Search over thickness of a film with (100) faces for a target mean nearest-neighbour distance of LiBeAs (P4/nmm)

Runs with PBEsol in GPAW 26.7.0 were carried out on LiBeAs (P4/nmm) to find the thickness of a film with (100) faces that gives a mean nearest-neighbour distance of 2.29 Å, within 0.01 Å. For this question, results can be obtained at 3.7, 7.5, 11.2 and 14.9 Å only.

A first run was made at 11.2 Å, giving 2.38 Å. This value is too high, and from a single run the direction of the correction cannot be told, so a second run was made at 3.7 Å. It gave 2.29 Å. The value is accepted, since it falls within the tolerance of the target. The search ends after two runs.